The task is to identify, among 12 crystals of space group C2/m, a crystal whose formation energy equals -1.086 eV/atom within 0.100 eV/atom. Calculations are performed with PBE in SIESTA 5.4.2 for one candidate at a time.

The starting point is the volume per atom of the candidates, taken from earlier calculations and given in the following table.

```
candidate,volume per atom (Å³)
Sr2HfRuO6,13.2
In3Ge2,25.0
Lu2Si2O7,12.9
Zr4CN3,12.4
GaInSe3,26.4
W3Mo2,16.1
Y4Hf2TiSnO14,13.0
CsYAg8,27.0
Li2IrO3,13.4
Ti2Ta3C5,10.9
Cu2Ag3Cl5,22.3
V5WN6,9.0
```

Since earlier results for crystals of space group C2/m show a higher formation energy mostly accompanying a larger volume per atom, this relation serves as a guide in the search.

1. The search starts with CsYAg8, whose formation energy is calculated to be 0.040 eV/atom.
2. To bring the value down toward the target, a crystal with a smaller volume per atom is chosen next: Cu2Ag3Cl5, at 22.3 Å³, which gives -0.540 eV/atom.
3. The straight line through the last two results hits the target near 17.9 Å³ in volume per atom. Of the crystals left, W3Mo2 is nearest, with 16.1 Å³. It comes out at -0.005 eV/atom.
4. Contrary to the guiding rule, W3Mo2 moved the result away from the target, indicating that more than the volume per atom is involved. We continue with the remaining candidates. Because the last result is too high, we move to V5WN6, whose volume per atom of 9.0 Å³ is smaller. The calculation yields -1.151 eV/atom.

That agrees with the target of -1.086 eV/atom closely enough, so this is the crystal in question, and the search stops.